# Screening of crystals that contain barium for a specified mean nearest-neighbour distance

To determine which of 9 crystals that contain barium has a mean nearest-neighbour distance of 3.24 Å (tolerance 0.04 Å), successive PBE calculations were performed in VASP, one candidate at a time.

The mean atomic mass of every candidate is known in advance and is given in the following table.

\begin{tabular}{lr}
\hline
candidate & mean atomic mass (u) \\
\hline
Ba2SrHf4SnO12 (I4/mmm) & 69.35 \\
BaCaZnN2 (Cmcm) & 54.16 \\
BaHfMoO6 (F-43m) & 56.42 \\
BaSb2 (Cmmm) & 126.95 \\
Ba2Mn2BiSb3 (Immm) & 119.85 \\
BaZrHfPbO6 (P4mm) & 71.02 \\
BaTi3O6 (P4/mmm) & 37.69 \\
BaZrSnPbO6 (F-43m) & 65.05 \\
Ba2Ti2SO5 (Pmm2) & 48.24 \\
\hline
\end{tabular}

In previous work on crystals that contain barium, crystals with a higher mean atomic mass were found for the most part to have a larger mean nearest-neighbour distance. This observation informed the order in which candidates were examined.

The first candidate, Ba2SrHf4SnO12, gave a mean nearest-neighbour distance of 2.25 Å. Since the value was too low, BaSb2 was calculated next, its mean atomic mass of 126.95 u being higher. The result was 3.22 Å. As the value lies within the tolerance, this is the crystal sought, found after two runs.